The task is to find, among 12 crystals of four elements, a crystal whose electronic permittivity is 4.38, allowing a deviation of 0.10. We calculate the candidates one after another with PBEsol in VASP. We start from earlier calculations, which provide the minimum direct gap of each candidate. The following table summarizes them.

| candidate | minimum direct gap (eV) |
|---|---|
| LaMg2SbO6 (R-3) | 3.7 |
| RbLaTiO4 (I4mm) | 2.5 |
| MgScSe2I (I-4m2) | 1.8 |
| BaZr2PbO6 (Cm) | 3.8 |
| Na2CdSiS4 (I-42m) | 2.4 |
| InSiCN (P3m1) | 1.6 |
| BaSrHf2O6 (Fm-3m) | 3.6 |
| Sr2TaAlO6 (R-3) | 3.6 |
| Na2CaOF2 (P4/mmm) | 2.2 |
| YAlAsP (R3m) | 1.6 |
| ZnAg2SiS4 (I-4) | 1.7 |
| LaScAl2O6 (P-3m1) | 3.9 |

Within crystals of four elements, earlier results show that the electronic permittivity is mostly lower when the minimum direct gap is larger. This observation guides the choice that follows.

The first candidate is RbLaTiO4, with a calculated electronic permittivity of 4.20.

This is too low, so we next choose a crystal with a smaller minimum direct gap: Na2CdSiS4, whose minimum direct gap is 2.4 eV. It gives 4.35.

Since the value lies within the tolerance, this is the crystal we set out to find. In total the search required two runs.